At which biaxial strain in the (111) plane does the band gap of Mg3ZnTe4 (P-43m) reach 1.36 eV, within 0.02 eV? Calculations with PBEsol in the unnamed code answer this. Runs can be performed at 0, +1.5, +3 and +4.5 % and at no other setting.

The search begins at +3 %, giving 1.51 eV. Too high. One run gives no direction, so a second is made at +4.5 %: 1.36 eV. This meets the target within the tolerance, and no further runs are needed.